For Zn2AgBO4 (I-42m), I searched for the thickness of a film with (100) faces that sets its mean nearest-neighbour distance to 1.711 Å, within 0.001 Å, using MACE-MPA-0 in MACE. Only the following settings could be computed: 4.7, 7.1, 9.5 and 11.8 Å.

My first run, at 7.1 Å, gives 1.708 Å. Too low, but a single run does not show which way the value moves. A second run at 11.8 Å gives 1.716 Å. The target falls somewhere between 7.1 Å and 11.8 Å. At 9.5 Å, between the two, I get 1.711 Å. This is within the tolerance, so the search is over.